**A computational search of crystals of three elements for a specified effective hole mass**

Using PW91 in GPAW, we calculate the effective hole mass of 12 crystals of three elements in sequence until one reaches 0.410 mₑ within 0.050 mₑ. Below, each candidate is given with its band gap from prior calculations.

```
candidate  structure  band gap (eV)
YGaO3           R-3c          3.572
Zr3HfS8        P-4m2          0.860
AlGa3P4         Amm2          1.531
GaInO3           R-3          1.483
Ga3As2P        I-4m2          0.511
Ga4As3P           Pc          0.401
Ba2SrO3        P-3m1          2.466
GaInP2           R3m          0.503
ZrSiC2        P6_3mc          0.737
Al3SbAs2       I-4m2          1.106
GaBP2          P-4m2          0.318
LiPSe2            Cc          0.822
```

Earlier results for crystals of three elements show that a larger band gap mostly goes with a larger effective hole mass, which guides the choice of candidates.

1. For GaInP2, the first candidate, the effective hole mass comes out as 0.135 mₑ.
2. To raise the result, the search moves to a larger band gap with Zr3HfS8 (0.860 eV), which gives 0.392 mₑ.

No further candidates need to be examined, since this crystal meets the tolerance.